Calculations with SIESTA at the PBEsol level are used to find the biaxial strain in its plane at which SnS2 (single layer) has a maximum zone-centre phonon frequency without LO shift of 351.84 cm⁻¹ ± 1.00 cm⁻¹. Calculations are available only at 0, +0.75, +1.5 and +3 %.

A first calculation at 0 % gives 357.93 cm⁻¹. The search started at an end of the setting range. That run gave a value above the target, so the remaining candidates all lie on one side of it. +0.75 % is next and gives 352.39 cm⁻¹. That lies within the tolerance, so no further runs are made.